There are 8 crystals that contain molybdenum to choose from. The aim is a Fermi velocity of 5.6 ×10⁵ m/s, within 0.1 ×10⁵ m/s. Candidates are calculated one after the other with revPBE in GPAW. Before these calculations, the structures were relaxed with another method. That method was r2SCAN. The mean atomic mass of all candidates is already available. It is listed below.

| candidate | structure | mean atomic mass (u) |
|---|---|---|
| WMo | Cmme | 139.90 |
| TiMo | Cmme | 71.91 |
| NbMo | Cmme | 94.43 |
| Mo2N | R-3m | 68.64 |
| GaMo3 | Cmmm | 89.39 |
| TiMo | CsCl type | 71.91 |
| AgMo | Cmme | 101.91 |
| PtIrWMo | Pmm2 | 166.77 |

Among crystals that contain molybdenum, a higher mean atomic mass mostly goes with a higher Fermi velocity. Earlier results show this. We use it to choose the next candidate. The first candidate is Mo2N. Its Fermi velocity comes out at 4.0 ×10⁵ m/s. This is below the target. A higher mean atomic mass should help. AgMo has a mean atomic mass of 101.91 u, and its result is 5.6 ×10⁵ m/s. This value is close enough to 5.6 ×10⁵ m/s. The search is complete after two runs.